The aim is to find which of 17 crystals of space group Cm has an effective hole mass of 0.378 mₑ within 0.060 mₑ. Calculations with PBE in VASP treat the candidates one after the other. Earlier calculations provide the minimum direct gap of each candidate, listed in the following table.

| candidate | minimum direct gap (eV) |
|---|---|
| KZrTiBiO6 | 3.148 |
| ZrSiN2O | 2.774 |
| Al4In3As2P5 | 1.147 |
| Al2Ga5InP8 | 1.171 |
| MgZn4O5 | 1.062 |
| ZnCd5S6 | 1.125 |
| HfSiN2O | 3.167 |
| CaSiGe2S5 | 1.185 |
| La2LuAlO6 | 3.374 |
| Al3Ga2As3P2 | 1.528 |
| Al3Ga3In2N8 | 1.282 |
| Be3HgS4 | 1.830 |
| Al2Ga3In3N8 | 0.753 |
| HfGeSn2P4 | 0.790 |
| Sc3AlInN5 | 1.478 |
| Y2AlBN4 | 2.204 |
| BeCdSeS | 1.656 |

The choice follows a trend from earlier results: among crystals of space group Cm, a larger minimum direct gap mostly comes with a larger effective hole mass.

The first candidate is MgZn4O5, whose effective hole mass comes out at 0.544 mₑ.

Since the result is too high, the next candidate has a smaller minimum direct gap. HfGeSn2P4 (0.790 eV) gives 0.824 mₑ.

Against expectation, the result for HfGeSn2P4 is further from the target, so the minimum direct gap gives only partial guidance. We keep searching. Since the result is too high, the next candidate has a smaller minimum direct gap. Al2Ga3In3N8 (0.753 eV) gives 0.396 mₑ.

This crystal is therefore the one we look for, and the search ends.